Finding the share of Hg replaced by Zn that gives MgCdHg2Te4 (Pmm2) the wanted mean nearest-neighbour distance

At which share of Hg replaced by Zn does the mean nearest-neighbour distance of MgCdHg2Te4 (Pmm2) come to 2.814 Å, within 0.006 Å? Calculations with PBEsol in SIESTA answer this. Runs are possible at 0, 25, 50, 75 and 100 % and at no other setting.

At 50 %, the first calculation gives 2.717 Å. The result is too low. To see which way to move, a second run is made at 100 %, giving 2.701 Å. The result moved away from the target. The next run therefore goes to the other side, at 25 %, and gives 2.763 Å. The result moved toward the target but did not reach it. Continuing in the same direction, the run at 0 % gives 2.812 Å. This is within the tolerance, so the search ends here after four runs.

The following table gives each run in turn, in the same order as the calculations were done.

```json
[
  {"share replaced (%)": 50, "mean nearest-neighbour distance (Å)": 2.717},
  {"share replaced (%)": 100, "mean nearest-neighbour distance (Å)": 2.701},
  {"share replaced (%)": 25, "mean nearest-neighbour distance (Å)": 2.763},
  {"share replaced (%)": 0, "mean nearest-neighbour distance (Å)": 2.812}
]
```